Problem: among 17 crystals of four elements, find one with a Debye temperature within 10.0 K of 275.3 K. Method: SevenNet-l3i5, in SevenNet 0.13.0, calculating one candidate after another. For each candidate, the volume per atom is available from earlier calculations, as listed here.

| candidate | structure | volume per atom (Å³) |
|---|---|---|
| CoNi2IrSi4 | Pm | 12.7 |
| TiRuCN | P4/mmm | 10.1 |
| Ta5AlSiC3 | R3m | 13.6 |
| ZrHfGe2O8 | P-1 | 11.3 |
| Y3GaInN5 | R3m | 13.4 |
| ZnAg2SiS4 | Pmn2_1 | 21.4 |
| La4B2NO4 | Cm | 14.6 |
| Al7Co4NiPt2 | Pm | 12.6 |
| Hf2SiGeO8 | C222 | 12.0 |
| TiNb2CN2 | P3m1 | 10.7 |
| Al3SbAs2O12 | C2 | 15.0 |
| ScIn2Cu3O6 | C2/m | 13.8 |
| GaCdBiTe | R3m | 35.0 |
| Ti4TaAlGa4 | C2/m | 16.0 |
| SrMnTeO6 | P312 | 14.0 |
| Ta3V3C2N | P3 | 12.4 |
| Ba2CaTa3O9 | P-3m1 | 13.8 |

Among crystals of four elements, a larger volume per atom mostly goes with a lower Debye temperature, according to earlier results. This helps us choose the next candidate.

Our first choice is TiNb2CN2, which gives 618.7 K.

The result is above the target. The next candidate should have a larger volume per atom, so we take ZnAg2SiS4 (21.4 Å³) and obtain 244.6 K.

Too low. We therefore choose Ti4TaAlGa4, whose volume per atom is smaller (16.0 Å³), and find 276.2 K.

Since this crystal meets the target, the search is finished after three runs.